## In4As3P (P-43m): locating the share of As replaced by Sb that yields a chosen density

Using PBE in GPAW, runs on In4As3P (P-43m) are made at several values of share of As replaced by Sb until the density comes to 5.281 g/cm³, within 0.006 g/cm³. It should be recorded that runs were possible at 0, 33.3, 66.7 and 100 % and at no other settings.

At 0 %, the result was 5.186 g/cm³.

Since the first run already sat at the end of the range and fell short of the target, the only settings left to test are on the opposite side. Setting 66.7 % was taken next and gave 5.279 g/cm³.

This result falls within the accepted tolerance around the target of 5.281 g/cm³. No further setting was tested.